It is to be determined at which biaxial strain in the (0001) plane the density of InSe (P6_3/mmc) reaches 5.241 g/cm³, within 0.008 g/cm³. This is answered by calculations with MACE-MPA-0+D3(BJ) in MACE 0.3.16. Calculations can be performed only at 0, +0.5, +1 and +1.5 %.

The first run is made at 0 % and gives 5.301 g/cm³. The value obtained so far is too high. Since stretching a crystal usually lowers its density, the next run is made with +0.5 %, which gives 5.262 g/cm³.

From a linear estimate based on the last two results, the target is expected near +0.77 %. The closest setting that can be used is +1 %, where 5.224 g/cm³ is obtained. The search is closed without a setting that meets the tolerance. For +0.5 % and +1 %, neighbouring settings, the results enclose the target of 5.241 g/cm³, but both miss it by more than allowed. +1 % gives the closer result, 5.224 g/cm³. From a linear fit through the two results, about +0.78 % is estimated for the target.